The search described here concerns the share of S replaced by Te at which the lattice parameter a of InS (single layer) attains 4.065 Å, allowing a deviation of 0.020 Å. It relies on calculations with PBE, run in Quantum ESPRESSO 7.5. The set of permitted settings comprises 0, 25, 50, 75 and 100 % and nothing beyond these.

At 50 %, the first run produces a value of 4.158 Å. As the value is too high and the direction of change is not yet known, a second run at 75 % is performed, with a result of 4.278 Å. Drawing a straight line through the two most recent runs gives an estimate of about 31 %. Of the available settings, 25 % lies nearest, and the run there gives 4.064 Å. This agrees with the target within the tolerance, so no further calculation is required.